### Finding the pressure that gives Nb3RuCN2 (I4mm) the wanted lattice parameter c

At which pressure does the lattice parameter c of Nb3RuCN2 (I4mm) reach 8.4921 Å, within 0.0020 Å? We answer this with calculations using PBEsol in SIESTA. Only the settings 0, 2, 4 and 6 GPa can be used for the runs, so we have to pick from this list.

We start at 0 GPa and get 8.5257 Å. The current result is too high. We can use what we know, namely that pressure usually shortens the lattice parameters, to pick 2 GPa as the next setting. It gives 8.5097 Å. If we draw a straight line through the last two results, it hits the target at about 4.2 GPa. We run the nearest available setting, 4 GPa, and get 8.4932 Å. That is close enough to the target of 8.4921 Å, so the search stops here after three runs.